The task: find one of 10 crystals that contain aluminium whose volume per atom is 29.4 Å³, within 0.7 Å³. We calculate candidates one by one with PBE+D3(BJ) in VASP 6.6.1. The mean atomic mass needs no new calculation. The table shows it for each candidate.

```
candidate           mean atomic mass (u)
La3Al (Cu3Au type)                110.93
AlCuBr4 (Cmmm)                     68.36
AlIn2Te2S2 (P3m1)                  82.28
AlAuI4 (R-3m)                     121.93
AlIn4SbP4 (I-4)                    73.19
AlAgCl4 (C2/m)                     46.11
AlB6P7 (Fmm2)                      22.05
AlB6PN6 (Fmm2)                     14.78
Al2B2SbAsN2 (Pmm2)                 37.53
AlB2N3 (P-3m1)                     15.10
```

We draw on earlier results for crystals that contain aluminium. In these, a higher mean atomic mass mostly means a larger volume per atom. That steers the choice.

AlCuBr4 goes first. It gives 24.5 Å³.

The value falls short. We choose AlIn2Te2S2, whose mean atomic mass of 82.28 u is higher. The calculation yields 27.3 Å³.

Too low. La3Al has a higher mean atomic mass, 110.93 u. Its result is 29.3 Å³.

That matches the target of 29.4 Å³, and we stop here after three runs.